At which biaxial strain in the (0001) plane does the Fermi velocity of MoN (NiAs type) come to 7.050 ×10⁵ m/s, within 0.010 ×10⁵ m/s? We answer this with PBEsol calculations in Quantum ESPRESSO. Calculations are available only at 0, +0.75, +1.5 and +2.25 %.

The first run, at 0 %, gives 7.106 ×10⁵ m/s. Because the first run, at the end of the range, produced a value above the target, the search continued on the only side left. The run at +0.75 % gave 7.043 ×10⁵ m/s. This value falls within the tolerance, and no further runs are needed. Interpolation between the runs places the exact value of 7.050 ×10⁵ m/s at about +0.667 %.